**Adjusting the strain along [0001] under uniaxial stress to reach a wanted uniaxial stress in Zn4Te3Se (R3m)**

The task is to find the strain along [0001] under uniaxial stress that brings the uniaxial stress of Zn4Te3Se (R3m) to 0.623 GPa, within 0.100 GPa. Each run is a calculation with Stillinger-Weber in LAMMPS. The calculations are limited to the settings -1.5, -0.75, +0.75 and +1.5 %.

At -1.5 %, the calculation gives -1.139 GPa. We have a value that is too low. It is known that more stretching needs more tensile stress. That points the search toward -0.75 %. With -0.75 % we obtain -0.583 GPa. A straight line through the last two runs reaches the target at about +0.88 %. The nearest available setting is +0.75 %. It gives 0.567 GPa. That is close enough to 0.623 GPa. No further run is needed.